I wanted to find out which of 10 crystals of three elements had a volume per atom of 31.5 Å³, within 0.7 Å³. The candidates were calculated one at a time with PBEsol in VASP 6.6.1. For all candidates, the mean atomic mass was already available, as shown in the table.

```
candidate        mean atomic mass (u)
SrAl2Te4 (I422)                  93.1
ScInP2 (P4/mmm)                  55.4
MgPbO3 (R3c)                     55.9
Mg4CdO5 (Immm)                   29.0
Ga3AsP2 (Cm)                     57.7
CoPd2Si6 (Immm)                  48.9
La3ScC (Pm-3m)                   94.7
GaAlN2 (Cm)                      31.2
HfNbC2 (P-6m2)                   73.9
Al3BAs4 (P3m1)                   48.9
```

Earlier results showed a trend for crystals of three elements: those with a higher mean atomic mass mostly had a larger volume per atom. This guided which candidate was tried. The first candidate was Ga3AsP2, with a calculated volume per atom of 20.9 Å³. This was too low, so a crystal with a higher mean atomic mass was chosen next: SrAl2Te4, whose mean atomic mass was 93.1 u. It gave 32.0 Å³. This matched the target of 31.5 Å³, and the search was stopped.